Find the pressure for which the Fermi velocity of TiTe2 (CdI2 type) equals 4.781 ×10⁵ m/s, within 0.020 ×10⁵ m/s. The calculations use PBE+D3(BJ) and run in VASP. The allowed settings are 0, 1, 2 and 4 GPa. We cannot run a calculation at any other setting.

The first setting is 2 GPa. The value there is 4.818 ×10⁵ m/s. Too high. With one point we cannot tell which way to move. So we try 4 GPa. The result is 4.927 ×10⁵ m/s. The last two runs define a straight line. On it, the target lies at roughly 1.3 GPa. The closest setting we can use is 1 GPa, which gives 4.719 ×10⁵ m/s. No setting meets the tolerance. The target 4.781 ×10⁵ m/s falls between the results for 1 GPa and 2 GPa, which are neighbouring settings. The closer of the two is 2 GPa. It gives 4.818 ×10⁵ m/s. A linear estimate puts the target at about 1.6 GPa.

For reference, the runs are listed below in the order in which they were made.

| pressure (GPa) | mean Fermi velocity (×10⁵ m/s) |
|---|---|
| 2 | 4.818 |
| 4 | 4.927 |
| 1 | 4.719 |